For NaMoO3 (R-3c), the biaxial strain in the (0001) plane giving a mean nearest-neighbour distance of 2.0825 Å within 0.0020 Å is located with PBEsol calculations in VASP 6.6.1. Runs are restricted to -0.5, 0, +0.5 and +1 %, and no other settings can be used.

The first run, at +0.5 %, gives 2.0698 Å. It is known that stretching a crystal usually moves its atoms apart. With the current value too low, +1 % was therefore chosen next, and 2.0838 Å was obtained. The search ends at +1 %, where 2.0838 Å is obtained, meeting the target of 2.0825 Å after two runs.